Crystals of space group P-3m1 that contain sulfur screened for a given maximum zone-centre phonon frequency without LO shift

Sought is a crystal among 11 crystals of space group P-3m1 that contain sulfur whose maximum zone-centre phonon frequency without LO shift is 433 cm⁻¹ (within 10 cm⁻¹). Candidates are calculated one after the other with PBEsol, using VASP. Known values of mean atomic mass for all candidates are given in the following table.

```
candidate,mean atomic mass (u)
SrCa2S3,44.0
Na3LiS4,25.5
Sn3Te2S,107.2
CdPb2Te2S,135.7
BaPb2S3,108.0
MnCoS2,44.5
AlInCu2S4,49.6
Ge3SeS2,60.2
Cd2SnS3,73.3
Hg3SeS2,124.1
CdAg2S2,78.5
```

Among crystals of space group P-3m1 that contain sulfur, a higher mean atomic mass has mostly been found together with a lower maximum zone-centre phonon frequency without LO shift in earlier results. The choice of the next candidate was guided by this.

The search is started with CdAg2S2. Its maximum zone-centre phonon frequency without LO shift is found to be 252 cm⁻¹. With the result below the target, Na3LiS4 is calculated next, as its mean atomic mass of 25.5 u is lower. This yields 430 cm⁻¹. The target of 433 cm⁻¹ is met within the tolerance, so this crystal is the one that was looked for.